## Matching a wanted band gap within crystals that contain germanium

This section describes a search over 12 crystals that contain germanium. The target is a band gap of 2.0 eV, with a tolerance of 0.1 eV, and each band gap is computed with PBE+D3(BJ) in CP2K, one candidate at a time.

Earlier calculations provide the mean nearest-neighbour distance of every candidate, as summarized in the following table.

| candidate | mean nearest-neighbour distance (Å) |
|---|---|
| Cu2GeSe3 (Cm) | 2.39 |
| GeO2 (P6_422) | 1.75 |
| Si2GeC (P-4m2) | 2.06 |
| Rb3LiGe4 (Pnma) | 2.96 |
| ZnGeO3 (C2/m) | 1.87 |
| Ge2N2O (Imm2) | 1.81 |
| GeTe2 (P3_221) | 2.67 |
| Ge3N4 (P6_3/m) | 1.85 |
| GeSnO4 (I4_1md) | 1.94 |
| Cu2GeSe3 (Imm2) | 2.39 |
| MgAg2GeS4 (I-4) | 2.34 |
| MgGeO3 (R-3) | 1.92 |

In crystals that contain germanium, as earlier results show, the band gap mostly decreases as the mean nearest-neighbour distance becomes larger. This served as our guide in the search. First we calculate Si2GeC and obtain 0.0 eV. The result is below the target. We therefore pick GeO2, whose mean nearest-neighbour distance is smaller at 1.75 Å, and obtain 3.0 eV. A straight-line estimate through the latest two results gives a mean nearest-neighbour distance of about 1.85 Å. Of the candidates not yet calculated, Ge3N4 lies nearest, at 1.85 Å, and yields 2.0 eV. This crystal therefore meets the requirement, which completes the search after three runs.